Finding the thickness of a film with (11-20) faces that gives SiC (R-3m) a set mean nearest-neighbour distance

The mean nearest-neighbour distance of SiC (R-3m) depends on the thickness of a film with (11-20) faces. We look for the setting that gives 1.64 Å, within 0.01 Å. Each run uses MACE-MPA-0 in MACE. Our data set gives results at 4.6, 7.7, 10.8 and 13.9 Å only.

We begin with 13.9 Å. This gives 1.72 Å. The first run used a setting at one end of the range and gave a value that is too high. Only settings on one side remain. The next run therefore uses 10.8 Å, which gives 1.71 Å. One step more in the same direction: 7.7 Å. The result is 1.69 Å. The direction is right, the step too short. At 4.6 Å the result is 1.64 Å. We are within the tolerance now, and the search stops after four runs.